Using SIESTA with BLYP, runs at several settings were made to find the strain along [001] under uniaxial stress at which the minimum direct gap of Si2GeO6 (C222) is 4.56 eV, within 0.01 eV. Before these calculations, the structures of the crystals had been relaxed with a different method, PBEsol. Only the settings 0, +1, +2 and +3 % were available for the runs.

The search begins at 0 %, where the result is 4.65 eV. Run one used an end setting and came out too high. That leaves settings on one side only. Next is +1 %, which gives 4.61 eV. A linear estimate from the last two runs puts the target near +2.3 %, so I chose the nearest available setting, +2 %, where the result is 4.56 eV. This value is sufficiently close to the target, and so no further runs were needed.